Calculations with PBE in FLEUR are run on one candidate at a time to find which of 13 crystals that contain selenium has a band gap of 1.950 eV, within 0.080 eV. The geometries used were relaxed with PBEsol in advance. The mean atomic mass of each candidate is already known and is listed below.

```
candidate     structure  mean atomic mass (u)
MgSe          rock salt                  51.6
Cd4SeS3            P3m1                  78.1
GeSnSe2            R-3m                  87.3
Sn2PbSe2S         P-3m1                 105.8
Li2Se      antifluorite                  31.0
Mg2ScSe3F         P-6m2                  49.9
Sb4TeSe           P-3m1                 115.6
NbPSe              Immm                  67.6
SnPb4Se5         I4/mmm                 134.2
Zn3CdSeS3          P3m1                  60.5
Ge4TeSeS2            Cm                  70.2
AlTlSe2          I4/mcm                  97.3
Sb2TeSe            R-3m                 112.5
```

Among crystals that contain selenium, a higher mean atomic mass has mostly gone with a smaller band gap in earlier results. The choice follows this. A first calculation, for Sb4TeSe, gives 0.000 eV. The last result is too low, so a crystal with a lower mean atomic mass comes next: Zn3CdSeS3, at 60.5 u. It gives 1.482 eV. A linear estimate from the last two results places the target near a mean atomic mass of 43.1 u. The closest remaining candidate is Mg2ScSe3F, at 49.9 u, which gives 1.539 eV. That is too low. The next candidate has a lower mean atomic mass: Li2Se (31.0 u), which gives 2.957 eV. Search closed without a match. On the results so far and the rule guiding the search, the wanted crystal should have a mean atomic mass between 31.0 u and 49.9 u, but none of the untried candidates falls within that range. The nearest result was that of Mg2ScSe3F, at 1.539 eV.